The question for Sn (I4_1/amd) is which strain along [100] under uniaxial stress gives a Drude plasma energy of 9.40 eV within 0.01 eV. Runs with PBEsol in GPAW settle it. Only the settings -3.6, -2.4, -1.2 and 0 % can be computed, and the search is restricted to them.

The first run, at 0 %, gives 9.15 eV.
Run one was made at the edge of the available settings. Its value was too low, which leaves settings on one side only. Setting -2.4 % comes next and gives 9.25 eV.
The value moved toward the target without reaching it. At -3.6 %, further on, the result is 9.40 eV.
The result is close enough to 9.40 eV, and no further runs are needed.

The table below lists all runs described above, in the order in which they were made.

| strain (%) | Drude plasma energy (eV) |
|---|---|
| 0 | 9.15 |
| -2.4 | 9.25 |
| -3.6 | 9.40 |